For ZrN (rock salt), we seek the pressure giving a volume per atom of 11.80 Å³, with a tolerance of 0.02 Å³, from TPSS calculations carried out in VASP 6.6.1. Calculations are available only at 0, 2, 4, 6 and 8 GPa.

At 8 GPa, the first calculation yields 11.75 Å³.

It is known that pressure lowers the volume per atom. As the result was too low, the search moved to 6 GPa and obtained 11.83 Å³. The target of 11.80 Å³ lies between the results for 6 GPa and 8 GPa, which are neighbouring settings, but neither is within the tolerance. The closer one is 6 GPa, with 11.83 Å³. Linear interpolation between the two reaches the target at about 6.7 GPa.